### Matching the density of CaCu5 (P6/mmm) to a target by changing the share of Cu replaced by Pt

We search for the share of Cu replaced by Pt that brings the density of CaCu5 (P6/mmm) to 14.01 g/cm³ ± 0.40 g/cm³. All runs use r2SCAN in VASP 6.6.1. Only the settings 0, 20, 60, 80 and 100 % can be used.

A first calculation at 100 % yields 15.45 g/cm³. The starting setting was at the edge of the range, and its value is too high. So the search can only move one way. Next is 60 %, with a result of 12.45 g/cm³. A straight line through the last two runs reaches the target at about 81 %. The nearest available setting is 80 %. It gives 14.01 g/cm³. That is close enough to 14.01 g/cm³. No further runs are needed.